I look among 13 crystals that contain silicon for one with a minimum direct gap of 5.1 eV, to within 0.2 eV. Each candidate is calculated in turn with AM05 in VASP 6.6.1.

Earlier calculations give the following mean nearest-neighbour distance for the candidates:

| candidate | mean nearest-neighbour distance (Å) |
|---|---|
| Hf2TiSiO8 (I-4m2) | 1.78 |
| Si3Ge5 (P3m1) | 2.42 |
| MgSiP2 (I-42d) | 2.32 |
| ZrSiC2 (P6_3mc) | 1.95 |
| HfSiO4 (F-43m) | 1.68 |
| HfSiC2 (P3m1) | 1.94 |
| SiGe3 (P-3m1) | 2.41 |
| ZrSiO4 (F-43m) | 1.68 |
| HfSiO4 (I4_1/amd) | 1.71 |
| TiSiC2 (P6_3mc) | 1.91 |
| SiGe3 (P-4m2) | 2.43 |
| SiGe (P-6m2) | 2.38 |
| SiGe (R-3m) | 2.40 |

My choice follows earlier results for crystals that contain silicon, in which a larger mean nearest-neighbour distance mostly came with a smaller minimum direct gap.

Run 1 is TiSiC2, giving 1.0 eV.

Too low. I switch to a smaller mean nearest-neighbour distance, choosing HfSiO4 (F-43m) at 1.68 Å: 5.1 eV.

This is the crystal sought. Search finished after two runs.